Among 11 crystals of space group R3m that contain carbon, I'm looking for one whose elastic constant C33 comes to 94.0 GPa, within 10.0 GPa. Method: PET-MAD-S 1.6 in UPET, one candidate per run.

Here is the volume per atom for each candidate, taken from earlier calculations.

| candidate | volume per atom (Å³) |
|---|---|
| Hf2Si3C5 | 12.5 |
| TaSi7C8 | 10.8 |
| Ti2Si3C5 | 11.4 |
| In2TeC | 24.8 |
| Ta2NbWC4 | 11.0 |
| VMoC2 | 12.1 |
| Zr2Si3C5 | 12.8 |
| HfTi4CN4 | 10.1 |
| MoSiC2 | 11.5 |
| ZrHf4CN4 | 11.9 |
| GePb5C4 | 21.2 |

Earlier results for crystals of space group R3m that contain carbon show that those with a larger volume per atom mostly have a lower elastic constant C33. That guides which candidate to try. GePb5C4 goes first and comes out at 120.9 GPa. The result is above the target, so the next candidate should have a larger volume per atom. In2TeC has 24.8 Å³ and comes out at 99.5 GPa. This crystal fits the target of 94.0 GPa. The search ends here.